Dependence of the volume per atom of TiNbN2 (P4/mmm) on biaxial strain in the (110) plane

Target: volume per atom of TiNbN2 (P4/mmm) equal to 10.06 Å³ ± 0.02 Å³, varying the biaxial strain in the (110) plane. Method: LDA, run in VASP 6.6.1. Only the settings 0, +0.8, +1.6 and +2.4 % can be computed.

The first run, at 0 %, gives 9.78 Å³. Present result: too low. Relevant relation: stretching a crystal usually gives it more volume. Next setting: +0.8 %. Result at +0.8 %: 9.91 Å³. A straight line through the two most recent runs puts the target at roughly +1.72 %. The next run uses +1.6 %, the closest possible setting, and yields 10.05 Å³. The result lies within the tolerance, so the search ends here.